The task was to determine at which share of As replaced by P GaAlAs2 (P-4m2) has a transverse speed of sound of 3.0 km/s to within 0.1 km/s. I answered it with GFN1-xTB runs in tblite 0.8.0. Only the settings 0, 25, 50, 75 and 100 % are open to me for calculations.

Starting point: 0 %, result 2.5 km/s. I started at the end of the available range and got a value that was too low. That leaves only the settings on one side, and I continued with 25 %, which gave 2.8 km/s. A straight line through the last two runs reaches the target at about 42 %. The nearest available setting is 50 %, which gave 3.0 km/s. The result lies within the tolerance of the target, so no further runs are needed.